**Screening of crystals of space group Pm-3m by longitudinal speed of sound**

Among 12 crystals of space group Pm-3m, the one with a longitudinal speed of sound of 5.222 km/s, within 0.200 km/s, was sought. The longitudinal speed of sound was calculated for one candidate at a time with MACE-MPA-0 in MACE 0.3.16.

Values of the mean nearest-neighbour distance, obtained in earlier calculations, are available for all candidates and are listed below.

| candidate | mean nearest-neighbour distance (Å) |
|---|---|
| BaCd3O4 | 2.51 |
| Sn4Se3S | 3.00 |
| Ti3TaC4 | 2.18 |
| Ca3PbO | 2.66 |
| MnZn3O4 | 2.20 |
| La3InN | 2.77 |
| CaLi2Si | 2.73 |
| Ti3NbC4 | 2.19 |
| Y3MgO | 2.62 |
| Zn4Se3S | 2.65 |
| Sc3InC | 2.46 |
| Pb4Te3S | 3.23 |

The selection was guided by earlier results for crystals of space group Pm-3m, in which a larger mean nearest-neighbour distance is mostly accompanied by a lower longitudinal speed of sound.

1. The calculation for Pb4Te3S, taken first, gave 2.918 km/s.
2. This result is too low, so a candidate with a smaller mean nearest-neighbour distance was taken next: La3InN, with a mean nearest-neighbour distance of 2.77 Å. It gave 3.975 km/s.
3. A straight line through the last two results places the target at a mean nearest-neighbour distance of about 2.23 Å. Of the remaining candidates, MnZn3O4 comes nearest (2.20 Å), and it gave 6.203 km/s.
4. A straight line through the last two results indicates a mean nearest-neighbour distance near 2.45 Å. Among those left, Sc3InC (2.46 Å) is nearest and gave 6.726 km/s.
5. The calculation for Sc3InC contradicted the rule of thumb by moving away from the target. Other factors besides the mean nearest-neighbour distance are therefore involved, and the search was continued. A crystal with a larger mean nearest-neighbour distance was needed after this high value, and Ca3PbO, at 2.66 Å, was calculated, giving 4.706 km/s.
6. According to a linear estimate, a mean nearest-neighbour distance of about 2.61 Å is required. The nearest candidate left is Y3MgO, at 2.62 Å, which gave 5.356 km/s.

The search was accordingly concluded, this crystal being the one that was looked for.